Setting the mean nearest-neighbour distance of HfTaSe2S2 (single layer) through the biaxial strain in its plane

Take HfTaSe2S2 (single layer). We change its biaxial strain in its plane until the mean nearest-neighbour distance is 2.5214 Å, within 0.0010 Å. The calculations are PBEsol, done in Quantum ESPRESSO. Nothing between the listed points is computed. The available settings are 0, +1.2, +2.4 and +4.8 %.

Start with 0 %. The value comes out at 2.5141 Å. The value came out too low. What we know is that stretching a crystal usually moves its atoms apart. So +1.2 % is the sensible next step. It gives 2.5212 Å. That result falls inside the tolerance. The search ends here, with two runs in total.